## Screening crystals that contain tantalum for a chosen mean nearest-neighbour distance

A mean nearest-neighbour distance of 2.1540 Å, within 0.0300 Å, is sought among 15 crystals that contain tantalum, calculating the candidates one by one with PBEsol in VASP. The table gives the known mean atomic mass of each candidate.

<table>
<tr><th>candidate</th><th>structure</th><th>mean atomic mass (u)</th></tr>
<tr><td>HfTa2Nb2C5</td><td>R-3m</td><td>79</td></tr>
<tr><td>Ta2WN3</td><td>P-6m2</td><td>98</td></tr>
<tr><td>TiTa2Si2</td><td>P4/mbm</td><td>93</td></tr>
<tr><td>TaCrTe4</td><td>Cmmm</td><td>124</td></tr>
<tr><td>ScTaO4</td><td>I-4m2</td><td>48</td></tr>
<tr><td>ZrTa2</td><td>cubic Laves</td><td>151</td></tr>
<tr><td>TiTaAl2</td><td>Amm2</td><td>71</td></tr>
<tr><td>Ta2CoCu</td><td>P4/mmm</td><td>121</td></tr>
<tr><td>BaSrScTaO6</td><td>P4/nmm</td><td>55</td></tr>
<tr><td>YTaMo4</td><td>F-43m</td><td>109</td></tr>
<tr><td>TiTaAlC</td><td>P-3m1</td><td>67</td></tr>
<tr><td>HfTaSi2</td><td>Pmmn</td><td>104</td></tr>
<tr><td>TaNbMnO6</td><td>P4_2nm</td><td>47</td></tr>
<tr><td>TaMo5</td><td>P4/mmm</td><td>110</td></tr>
<tr><td>TaNbC</td><td>P31m</td><td>95</td></tr>
</table>

The choice is guided by earlier results for crystals that contain tantalum, in which the mean nearest-neighbour distance is mostly larger where the mean atomic mass is higher.

The calculation for TiTaAl2, taken first, yields 2.7955 Å.

Since the result lies above the target, the next candidate should have a lower mean atomic mass. The choice is TaNbMnO6 (47 u), giving 1.9976 Å.

A straight line through the two latest results suggests a mean atomic mass near 52 u. The remaining crystal closest to it is BaSrScTaO6 (55 u), with a result of 2.1658 Å.

This crystal matches the target, and the search ends here.